Selecting among crystals of space group I-4 by their band gap

Using PBEsol in VASP, we went through 12 crystals of space group I-4 one candidate at a time, looking for one with a band gap of 1.4 eV, within 0.2 eV. Each candidate's volume per atom is already available from earlier calculations, and we list these values here.

```
candidate   volume per atom (Å³)
NbInS4                      26.1
In2HgTe4                    34.5
Al2CuAuTe4                  28.2
LiGePO4                     13.5
MgCdSi2As4                  23.6
ZnCdSn2As4                  26.5
Sc2CuAgS4                   21.7
LiSiBO4                      9.5
LiGeBO4                     10.0
Ga4SbAs5                    24.7
Y2WSiO8                     11.5
YNbSi2O8                     9.9
```

In earlier results for crystals of space group I-4, candidates with a larger volume per atom mostly had a smaller band gap, so we let the volume per atom steer the search.

The first candidate is ZnCdSn2As4, with a band gap of 0.0 eV. This is too low, so we turn to a crystal with a smaller volume per atom: Sc2CuAgS4, whose volume per atom is 21.7 Å³. It gives 1.3 eV. This is close enough to 1.4 eV to satisfy the tolerance, and we take this crystal as the result.